A screen of crystals of space group P-62m by maximum zone-centre phonon frequency without LO shift

Our aim was to find a candidate among 15 crystals of space group P-62m with a maximum zone-centre phonon frequency without LO shift within 7.0 cm⁻¹ of 387.5 cm⁻¹. The calculations were done one crystal at a time in UPET 0.3.1 with PET-OMat-S. From earlier calculations we already know the mean nearest-neighbour distance for every candidate. These values are shown here:

```
candidate,mean nearest-neighbour distance (Å)
CoMoGe,2.43
LiMg10Pb,3.16
Ba2NaLiSb2,3.29
NiRuSi,2.43
Zr6GeBi2,2.88
CaLiP,2.76
Ba2NaLiAs2,3.11
Ti6Sn2B,2.56
HfTiSi,2.66
Li6CoPb2,2.78
Co3W3SiGe2,2.40
ThIrPb,2.97
YZnSi,2.71
Mg10ZnPb,3.11
Ba2NaLiP2,3.04
```

For crystals of space group P-62m, a larger mean nearest-neighbour distance usually goes along with a lower maximum zone-centre phonon frequency without LO shift, based on earlier results. This helped us choose the next candidate. First we calculated ThIrPb: 156.3 cm⁻¹. This is too low, so next we tried a crystal with a smaller mean nearest-neighbour distance: Co3W3SiGe2, whose mean nearest-neighbour distance is 2.40 Å. It gives 392.0 cm⁻¹. That is close enough, so this is the one.